This entry determines the pressure at which CoNi6PtSi8 (Pm) attains a lattice parameter c of 11.436 Å, within a tolerance of 0.010 Å. The calculations use PET-OMat-S and were run in UPET 0.3.1. It should be understood that results can be obtained solely at 0, 2.5, 5 and 10 GPa.

The search begins at 0 GPa, where the value obtained is 11.492 Å. The next run uses 5 GPa and gives 11.387 Å. This setting was chosen because the value so far was too high, and pressure usually shortens the lattice parameters. According to a straight line through the last two points, the target lies at about 2.7 GPa. Of the available settings, 2.5 GPa is nearest. It yields 11.437 Å. The deviation from the target is within the tolerance, and the search ends here.

For reference, every run is collected below in the order of execution.

| pressure (GPa) | c (Å) |
|---|---|
| 0 | 11.492 |
| 5 | 11.387 |
| 2.5 | 11.437 |